Calculations with PBE, run in SIESTA, were used to find the biaxial strain in the (001) plane that brings the minimum direct gap of Al3InCd2O8 (Cm) to 1.05 eV, allowing a deviation of 0.02 eV. Atomic positions and cells were taken from a prior relaxation with PBEsol. For this question the available runs cover 0, +1.5, +3 and +4.5 % only.

The search begins at 0 %, where the result is 1.27 eV. Too high at the extreme setting, so the next run moves inward. At +3 % the result is 1.06 eV. The result lies within the allowed deviation from the target, so the search ends after two runs.